## Candidates from sheets that contain tellurium with a required maximum atomic spin moment

Among 13 sheets that contain tellurium, one with a maximum atomic spin moment of 0.62 μB (tolerance 0.10 μB) is sought. Candidates are calculated one after the other with PBEsol in VASP.

For each candidate, the mean nearest-neighbour distance is already known from previous calculations. The values are:

\begin{tabular}{lr}
\hline
candidate & mean nearest-neighbour distance (Å) \\
\hline
CrSnTe3 & 2.7372 \\
V2Te3S & 2.4911 \\
CrPbTe3 & 2.7577 \\
MnPTe3 & 2.5141 \\
VSbTeSe3 & 2.5579 \\
CrSiTe3 & 2.5185 \\
CrGeTe3 & 2.5838 \\
FeTe & 2.5277 \\
VTeS & 2.4459 \\
Cr2GeSnTe6 & 2.6590 \\
VMoTeS3 & 2.4040 \\
ZrVTe2Se2 & 2.6044 \\
VMn2SbTe5 & 2.8121 \\
\hline
\end{tabular}

Since earlier results for sheets that contain tellurium show that a larger mean nearest-neighbour distance mostly goes with a larger maximum atomic spin moment, the mean nearest-neighbour distance serves as a guide in this search. For FeTe, the first crystal calculated, the result is 1.82 μB. To bring the value down, we go to a smaller mean nearest-neighbour distance. The candidate VMoTeS3, at 2.4040 Å, gives 0.00 μB. Following a straight line through the last two results, the target should lie near a mean nearest-neighbour distance of 2.4461 Å. The closest remaining candidate, VTeS at 2.4459 Å, gives 0.62 μB. This crystal therefore meets the requirement, which completes the search.